The task is to find the pressure that gives CoSi2 (fluorite) a density of 5.24 g/cm³ within 0.01 g/cm³. Each run is an r2SCAN calculation in the unnamed plane-wave code. Calculations can only be done at 0, 3, 6 and 12 GPa.

The first run is at 12 GPa and gives 5.37 g/cm³. So far the value is too high. The next setting follows from the fact that pressure raises the density, which points to 3 GPa. Its result is 5.17 g/cm³. From the last two runs, a linear estimate lands at about 6.2 GPa. At 6 GPa, the closest setting available, the result is 5.24 g/cm³. That result is within the tolerance of the target, which ends the search.